# Finding the share of P replaced by As that gives ZnGeP2 (I-42d) a target lattice parameter a

At which share of P replaced by As does the lattice parameter a of ZnGeP2 (I-42d) come to 5.75 Å, within 0.01 Å? We answer this with calculations using PBE in the unnamed code. We restrict the calculations to the settings 0, 25, 50, 75 and 100 %, since the setup admits no others.

The first run, at 0 %, gives 5.50 Å. The first run uses the outermost setting and returns a value that is too low, so every remaining candidate lies on one side of it. The next run uses 50 % and gives 5.62 Å. Not far enough yet. The next run goes on to 100 % and returns 5.75 Å. The value falls within the tolerance. We stop the search.